Among 14 crystals that contain germanium, one with an effective hole mass of 1.08 mₑ, within 0.09 mₑ, is wanted. Calculations with rSCAN in VASP 6.6.1 treat one candidate at a time. The calculations start from structures relaxed with another method, r2SCAN. Previous calculations supply the band gap for all candidates. They are listed below.

```json
[
  {"candidate": "SiGeP2O", "structure": "P2_1", "band gap (eV)": 1.49},
  {"candidate": "ZrHfSiGeO8", "structure": "P2", "band gap (eV)": 4.73},
  {"candidate": "Si2GeSnO8", "structure": "Pm", "band gap (eV)": 3.09},
  {"candidate": "SiGe5N8", "structure": "R-3m", "band gap (eV)": 2.69},
  {"candidate": "ScGe2SbTe5", "structure": "Cm", "band gap (eV)": 0.40},
  {"candidate": "HfGeO4", "structure": "C2/m", "band gap (eV)": 4.22},
  {"candidate": "Si4GeSn2PbO16", "structure": "Cm", "band gap (eV)": 2.15},
  {"candidate": "ZrSi2GeO8", "structure": "Cm", "band gap (eV)": 4.38},
  {"candidate": "SiGeAs2O", "structure": "P2_1", "band gap (eV)": 1.15},
  {"candidate": "Zr2SiGeO8", "structure": "I-4", "band gap (eV)": 4.65},
  {"candidate": "Si14GeSn", "structure": "P-4m2", "band gap (eV)": 0.51},
  {"candidate": "ScGaSiGeO7", "structure": "P1", "band gap (eV)": 4.60},
  {"candidate": "SiGeSn2O8", "structure": "Pmmm", "band gap (eV)": 2.03},
  {"candidate": "Zr3GeO8", "structure": "Pmmm", "band gap (eV)": 1.57}
]
```

Earlier results for crystals that contain germanium show that those with a larger band gap mostly have a larger effective hole mass. This trend guides the choice of the next candidate. A first calculation for SiGeAs2O gives an effective hole mass of 0.62 mₑ. The result falls short of the target. We therefore turn to SiGeSn2O8, whose band gap of 2.03 eV is larger. Its value is 1.60 mₑ. Through the two latest results we draw a straight line, which meets the target near a band gap of 1.56 eV. We take Zr3GeO8, with 1.57 eV, and obtain 1.05 mₑ. This lies within the tolerance. This crystal is the one that was sought.